Among 16 crystals that contain tellurium, a crystal with a Young's modulus within 3.0 GPa of 92.2 GPa is sought. Each candidate is calculated in turn with PET-OMat-S, using UPET 0.3.1.

For each candidate, the volume per atom from earlier calculations is given in the table.

| candidate | volume per atom (Å³) |
|---|---|
| Zn3TeS2 (I-4m2) | 23.13 |
| Hg2TeS (P-4m2) | 31.77 |
| Mg2Cd2TeSe3 (R3m) | 30.13 |
| ZnCo2Te4 (spinel) | 23.67 |
| Al2TeC (R3m) | 19.44 |
| ThSbTe (P4/nmm) | 30.16 |
| Be6TeSe5 (Cm) | 18.21 |
| SnPbTe2 (P4/mmm) | 34.28 |
| TeSeO2 (P4/mmm) | 21.85 |
| Mg2ZnHgTe4 (Cm) | 33.82 |
| GaSnTe2 (P4/mmm) | 29.69 |
| GeSnTeSe (R3m) | 28.49 |
| V2CuAuTe4 (P-6m2) | 27.81 |
| Ag2SnTe3 (Cmc2_1) | 34.52 |
| MgCu2GeTe4 (I-4) | 29.21 |
| Mg3Zn2CdTe6 (Cm) | 33.10 |

Among crystals that contain tellurium, a larger volume per atom has mostly gone with a lower Young's modulus in earlier results, and the search uses this as a guide.

Starting with Be6TeSe5, the result is 121.8 GPa. This lies above the target. With its larger volume per atom of 23.67 Å³, ZnCo2Te4 is calculated next and gives 72.7 GPa. From a straight line through the two latest results, the target corresponds to a volume per atom of roughly 21.50 Å³. Among the remaining crystals, TeSeO2 (21.85 Å³) is closest. Its result is 94.1 GPa. This crystal satisfies the tolerance and is the one looked for, and the search concludes after three runs.